## Identification of a crystal with a prescribed effective electron mass among crystals of three elements

An effective electron mass of 0.26 mₑ, within 0.02 mₑ, is sought among 9 crystals of three elements. For this purpose, the candidates are calculated individually with VASP at the r2SCAN level. Values of band gap from earlier calculations are given below for all candidates.

| candidate | band gap (eV) |
|---|---|
| CaMg2Sb2 (P-3m1) | 1.18 |
| Cs2HI (P4/mbm) | 3.29 |
| CsRb3Au4 (Im-3m) | 0.61 |
| Zn4CdS5 (R3m) | 2.12 |
| ScGaO3 (R3m) | 2.65 |
| RbClO3 (R3m) | 5.73 |
| Pb3Te2S (I4/mmm) | 0.57 |
| In4Br3Cl (Cm) | 1.31 |
| Y2Ge2O7 (Fd-3m) | 4.05 |

In earlier results for crystals of three elements, the band gap and the effective electron mass mostly increase together. This relation, limited to crystals of three elements, served as a guide in the search.

Starting with Pb3Te2S, a value of 0.20 mₑ is obtained. As the value falls short of the target, a candidate with a larger band gap is chosen, namely CaMg2Sb2 (1.18 eV), which yields 0.31 mₑ. From a linear estimate, a band gap of about 0.90 eV is expected to give the target. The calculation is therefore performed for CsRb3Au4 (0.61 eV), the closest remaining candidate, giving 0.26 mₑ. This crystal is thus the one sought, and no further candidates were calculated. In total, three runs were made.